The question is which of 15 crystals that contain gallium has a band gap of 1.56 eV to within 0.10 eV. The band gap is obtained candidate by candidate from PBE calculations in Quantum ESPRESSO. The calculations use crystal structures that had already been relaxed with another method, PBEsol.

The following list gives the known mean atomic mass for all candidates.

```
candidate   structure  mean atomic mass (u)
Al7GaAu4          R3m                 87.21
AlGa3AsP3         R3m                 50.50
Ga2AsP          P-4m2                 61.34
Ga2O3            R-3c                 37.49
GaIn3N4          P2/m                 58.78
YGaN2            R-3m                 46.66
Al2GaCo2         P3m1                 48.31
Ga2SbAs          P3m1                 84.03
AlGaIn2O6          Cm                 42.23
YGa2N3             Cm                 45.06
GaInAs2          P3m1                 83.60
Ga3BP3N          Amm2                 40.86
Sc2GaN3          P3m1                 33.61
Y3GaO6         Cmc2_1                 43.24
Al2GaInNi4       Pmmm                 59.16
```

For crystals that contain gallium, earlier results indicate that the mean atomic mass and the band gap mostly move in opposite directions, with a higher mean atomic mass going with a smaller band gap. We let this guide the search.

1. Beginning with GaIn3N4, we find a band gap of 0.00 eV.
2. The value is too low. A lower mean atomic mass should help, so we take Ga2O3, whose mean atomic mass is 37.49 u, and obtain 2.77 eV.
3. Drawing a straight line through the last two results, we expect the target near a mean atomic mass of 46.79 u. The closest remaining candidate is YGaN2 (46.66 u), which yields 1.54 eV.

We have therefore found the crystal in question and can stop here.